The aim of this part of the work was to locate the strain along [0001] under uniaxial stress for which the mean nearest-neighbour distance of SiGe3 (P-3m1) equals 2.447 Å within a tolerance of 0.001 Å. The calculations were carried out with PBE in GPAW 26.7.0. Since runs are possible only at -0.8, 0, +0.8 and +1.6 %, the answer is restricted to these values.

The first calculation, at +1.6 %, gives 2.463 Å. It is known that stretching a crystal usually moves its atoms apart. As the current result was too high, this pointed to +0.8 % as the next setting, and the run there gave 2.458 Å. From a linear estimate through the previous two runs, the target should lie at about -0.96 %. The closest setting that can be used is -0.8 %, and it gives 2.447 Å. This is close enough to the target of 2.447 Å to fall within the tolerance, which ended the search.